Finding the pressure at which SrCaSn2O6 (P4/mmm) reaches a target mean nearest-neighbour distance

We determine at what pressure the mean nearest-neighbour distance of SrCaSn2O6 (P4/mmm) comes to 2.1575 Å within a tolerance of 0.0010 Å. The calculations are carried out with rigid-ion Morse in LAMMPS. Only the settings 0, 1.5, 3 and 6 GPa are admissible in the runs, which means that the search proceeds over these values alone.

A first calculation at 0 GPa gives a value of 2.1825 Å. As the current result is too high and pressure usually brings the atoms closer together, the search continues on the side this indicates, with 3 GPa. That run gives 2.1693 Å. Fitting a straight line to the last two results suggests a setting of about 5.7 GPa. The run at 6 GPa, which is closest to this estimate, gives 2.1572 Å. The result therefore agrees with the target of 2.1575 Å within the tolerance, and no further runs are needed.